## Adjusting the biaxial strain in the (0001) plane to obtain a chosen density for Ge (P6_3/mmc)

The question addressed by these SevenNet-l3i5 calculations in SevenNet 0.13.0 is at which biaxial strain in the (0001) plane the density of Ge (P6_3/mmc) equals 5.093 g/cm³, within a tolerance of 0.007 g/cm³. Runs can be performed at -0.75, 0, +0.75 and +1.5 %, and at no settings in between.

The first run, at 0 %, gives 5.048 g/cm³.

At this point the result is too low. It is known that stretching a crystal usually lowers its density. This points the search toward -0.75 %, where the value is 5.093 g/cm³. Since this falls within the tolerance, the search is finished.